### Finding a crystal with a wanted bulk modulus among crystals of space group I-42m

Using PET-MAD-S 1.6+D3(BJ) in UPET 0.3.1, we will calculate the bulk modulus of 9 crystals of space group I-42m one by one until we find one at 37 GPa, allowing a deviation of 2 GPa. Before we start, let's look at the formation energy of each candidate, as found in earlier calculations.

| candidate | formation energy (eV/atom) |
|---|---|
| AlAgHg2Te4 | -0.2944 |
| Be2GaCuS4 | -1.0211 |
| GaCd2AgS4 | -0.7774 |
| Al2GaBN4 | -1.2118 |
| CdCu2SiSe4 | -0.4595 |
| Li2GaInS4 | -1.2376 |
| CdAg2SnTe4 | -0.2419 |
| Li2AgPSe4 | -0.6550 |
| GaCd2CuS4 | -0.7937 |

For crystals of space group I-42m, earlier results show a common pattern: when the formation energy is higher, the bulk modulus is mostly lower. Let's use that to pick candidates.

We begin with Be2GaCuS4. Its calculated bulk modulus is 92 GPa. The value lies above the target. A crystal with a higher formation energy is therefore next: Li2AgPSe4, whose formation energy is -0.6550 eV/atom. It gives 38 GPa. Here we have found the crystal we wanted, after two runs.